Among 9 hafnium vacancies, the task is to identify a crystal whose defect formation energy equals 8.61 eV within 0.40 eV. Each candidate in turn is calculated with PBEsol in GPAW.

The following table collects the outward shift of the neighbours of every candidate, taken from earlier calculations.

```
candidate    crystal structure                                                            defect  mean outward shift of neighbours (Å)
ZrHf2TiO8                P-42m                                      Hf vacancy, cell of 23 atoms                                  0.24
ZrHfSe4                  I-4m2                                      Hf vacancy, cell of 29 atoms                                  0.01
Hf4BC3                   Pm-3m                        Hf vacancy (next to 6 C), cell of 31 atoms                                  0.10
ZrHf                   WC type                                      Hf vacancy, cell of 35 atoms                                 -0.01
Hf5NbC6                  P-3m1                        Hf vacancy (site 3 of 3), cell of 47 atoms                                  0.06
HfS2                         –                               Hf vacancy, sheet, cell of 35 atoms                                 -0.08
ZrHfO4                   P-4m2                                      Hf vacancy, cell of 23 atoms                                  0.07
Hf3Te2Se2S2                  –  Hf vacancy (next to 1 S, 3 Se and 2 Te), sheet, cell of 26 atoms                                 -0.06
Cs2HfCl6                 Fm-3m                                      Hf vacancy, cell of 35 atoms                                 -0.19
```

Earlier results for hafnium vacancies indicate that a larger outward shift of the neighbours mostly goes together with a higher defect formation energy. The choice of candidates was based on this. The search begins with the Hf vacancy in ZrHfSe4, for which the calculation gives 6.00 eV. The value falls short of the target, and the search therefore moves to a larger outward shift of the neighbours. For the Hf vacancy in ZrHfO4, with an outward shift of the neighbours of 0.07 Å, the result is 16.62 eV. The value exceeds the target, and the search therefore moves to a smaller outward shift of the neighbours. For the Hf vacancy in Hf5NbC6, with an outward shift of the neighbours of 0.06 Å, the result is 8.56 eV. With this result the search is complete: this crystal is the one that was looked for, and it took three runs to find it.